Matching a target minimum direct gap within crystals of space group Pm

The question is which of 12 crystals of space group Pm has a minimum direct gap of 1.242 eV, within 0.100 eV. The minimum direct gap is calculated with PBEsol in VASP, one candidate at a time. Known values of the mean nearest-neighbour distance from earlier calculations are listed for all candidates.

| candidate | mean nearest-neighbour distance (Å) |
|---|---|
| Cd3HgTe4 | 2.812 |
| Mg3HgSe4 | 2.580 |
| ZrTi3O8 | 1.857 |
| BaSnC2S2N2Cl2 | 1.900 |
| YInN2 | 2.341 |
| Al4Ga3InN8 | 1.915 |
| Al2GaInSbAsP2 | 2.450 |
| AlIn3O6 | 2.022 |
| NaTlH2O2 | 1.427 |
| Hf2WMoO10 | 1.886 |
| ZnAl6SiN8 | 1.848 |
| CdGeH2O4 | 1.400 |

For crystals of space group Pm, earlier results link the mean nearest-neighbour distance to the minimum direct gap. A larger mean nearest-neighbour distance mostly means a smaller minimum direct gap. Candidates are chosen accordingly.

1. The search starts with BaSnC2S2N2Cl2. The calculated minimum direct gap is 2.733 eV.
2. The value lies above the target. So the next candidate should have a larger mean nearest-neighbour distance. Mg3HgSe4 is chosen, at 2.580 Å. Its result is 1.154 eV.

This crystal is the one sought. The search ends after two runs.